Finding the biaxial strain in the (001) plane at which MgZnTe2 (P-4m2) reaches the wanted mean nearest-neighbour distance

My goal was a mean nearest-neighbour distance of 2.718 Å for MgZnTe2 (P-4m2), within 0.002 Å, by adjusting the biaxial strain in the (001) plane. I did the calculations in GPAW at the PBE level. Of all the settings, only -4.5, -3, -1.5 and 0 % are open to me for runs.

I began with −3 %, which gave 2.694 Å. The value so far was too low. Since stretching a crystal usually moves its atoms apart, I knew which side to go to, and the next run at −1.5 % gave 2.706 Å.

From a linear estimate based on the last two results, the target should lie near 0.0 %. I ran the closest available setting, 0 %, and got 2.718 Å. Close enough to the target, so I stopped here.